For NiPtSi2 (Pmc2_1), the pressure is sought at which the minimum optical phonon frequency comes to 81.43 cm⁻¹ (within 0.80 cm⁻¹). The runs use r2SCAN in the unnamed code. The accessible settings are limited to 0, 5, 10 and 15 GPa.

A first run at 15 GPa yields 91.58 cm⁻¹. Since the first run sat at one end of the range and came out too high, only the settings on the opposite side are left. 10 GPa is next and gives 86.55 cm⁻¹. Drawing a straight line through the last two results puts the target near 4.9 GPa. The run at 5 GPa, the nearest setting, gives 80.99 cm⁻¹. The result is close enough to 81.43 cm⁻¹, and the search is complete after three runs.